We want the biaxial strain in the (0001) plane at which the Poisson's ratio of GaInN2 (R-3m) reaches 0.272, within 0.001, and we find it with PBEsol calculations in Quantum ESPRESSO. The settings we can actually compute are -3, -2, -1 and 0 %, and that is the full list.

We begin with 0 %, which gives 0.300. Starting at an end of the range, we get a value that is too high. That leaves one direction to search in. -1 % comes next and gives 0.281. We're heading the right way and need to go further, so we run -2 % and get 0.274. That step goes the right way but not far enough, so we push on to -3 %, which gives 0.272. That is within the tolerance, so we stop here after four runs.